Target effective electron mass 0.38 mₑ, tolerance 0.02 mₑ, among 14 crystals of three elements. Calculations one candidate at a time, PBEsol in Quantum ESPRESSO.

Candidates and their band gap from prior calculations:

| candidate | band gap (eV) |
|---|---|
| BeSO4 (I-4) | 7.069 |
| SnSiO4 (I-4m2) | 2.029 |
| Cs3RbI4 (Im-3m) | 3.514 |
| CaZn2As2 (P-3m1) | 0.447 |
| ScInO3 (R3c) | 2.884 |
| ScAlN2 (Pca2_1) | 1.268 |
| Li6SeC (R-3m) | 0.310 |
| ScInN2 (Pm) | 1.441 |
| KAg3Cl4 (Pm-3m) | 0.925 |
| MgZr2O5 (Cmcm) | 4.344 |
| BaHgF4 (R-3m) | 2.202 |
| LiIO4 (I4_1/a) | 1.585 |
| Mg5ZnSe6 (C2/m) | 0.979 |
| GaBiO3 (cubic perovskite) | 1.290 |

Earlier results for crystals of three elements show that a larger band gap mostly goes with a larger effective electron mass. This guides the choice of the next candidate. Starting with KAg3Cl4, the effective electron mass comes out as 0.28 mₑ. Since the value is below the target, ScInN2 follows, with its larger band gap of 1.441 eV. It gives 0.38 mₑ. That matches the target within tolerance. The search ends with this crystal.